Finding the thickness of a film with (10-10) faces that gives HgS (wurtzite) a chosen minimum direct gap

The minimum direct gap of HgS (wurtzite) should come to 1.019 eV, within 0.040 eV. The question is which thickness of a film with (10-10) faces achieves this. Runs with PBE in GPAW with local orbitals are used to find out. Settings are fixed in advance. They are 3.7, 7.4, 11 and 14.7 Å, and runs are possible at these only.

First run: at 14.7 Å, the value is 0.342 eV.

Run one sat at the edge of the available settings. It came out too low. The remaining candidates all lie on one side. Next is 7.4 Å. Its value is 0.732 eV.

The target is still ahead in the same direction. The next setting is 3.7 Å. It yields 1.044 eV.

The result meets the target of 1.019 eV within the tolerance. The search stops after three runs.